The aim is an energy above the undeformed crystal of 66 meV/atom for Ga2O3 (corundum), within 3 meV/atom, by changing the isotropic strain. Each setting was calculated with LDA, using the unnamed code. Keep in mind that we can only run the calculations at -3, -2.25, -1.5 and −0.75 %, so the answer has to be one of those settings.

At −0.75 %, the starting point, the result is 4 meV/atom. The current result is too low, and the energy rises as the crystal is deformed further. Putting those two together, the next setting to try was −2.25 %. It gave 35 meV/atom. The value moved toward the target, though not far enough. Going further, to −3 %, gives 64 meV/atom. This result is within the tolerance, which ends the search.